Using VASP 6.6.1 with PBE, the ionisation energy is calculated for one candidate at a time, to find which of 17 films that contain tellurium has a value of 4.915 eV, within 0.060 eV. The mean nearest-neighbour distance of each candidate is already known from earlier calculations and is listed in the table below.

```
candidate           crystal structure    film  mean nearest-neighbour distance (Å)
Mg2BeCd2Te5(11-20)                R3m   4.5 Å                                2.649
CdTe(10-10)                  wurtzite  12.1 Å                                2.816
ZnTe(110)                 zinc blende  10.9 Å                                2.637
ZnCd2Te3(11-20)                  P3m1   6.9 Å                                2.730
SrPbTe2(11-20)                   R-3m   7.1 Å                                3.252
InCuTe2(11-20)                   P3m1   4.4 Å                                2.589
Mg2TeS(010)                        Cm   8.7 Å                                2.506
Mg5Te3Se2(100)                   C2/m  18.3 Å                                2.753
Sb4Te3S3(010)                    C2/m   6.1 Å                                2.608
Pd2TeSe3(100)                    P2_1  18.2 Å                                2.460
BiSbTe2Se(010)                     Cm   4.2 Å                                2.739
MgZn4Te5(11-20)                   R3m   4.4 Å                                2.613
Mg5Te2S3(100)                   I-4m2   6.4 Å                                2.519
SnPbTeSe(11-20)                   R3m   6.7 Å                                2.816
Ag2Te(010)                     P2_1/c   9.1 Å                                2.785
BaTe(110)                   rock salt  12.5 Å                                3.458
InTe(101)                      I4/mcm   5.5 Å                                2.946
```

For films that contain tellurium, previous calculations suggest that a larger mean nearest-neighbour distance usually goes together with a smaller value of the ionisation energy. The search made use of this trend.

For the first candidate, Sb4Te3S3(010), the calculated ionisation energy is 4.699 eV.

This is too low, so the next candidate has a smaller mean nearest-neighbour distance: Mg2TeS(010), with 2.506 Å. It gives 5.674 eV.

A straight line through the two latest results points to a mean nearest-neighbour distance near 2.585 Å. The remaining candidate closest to this is InCuTe2(11-20) (2.589 Å). The calculation yields 4.911 eV.

This is within the tolerance of the target, so this crystal is the one that was looked for.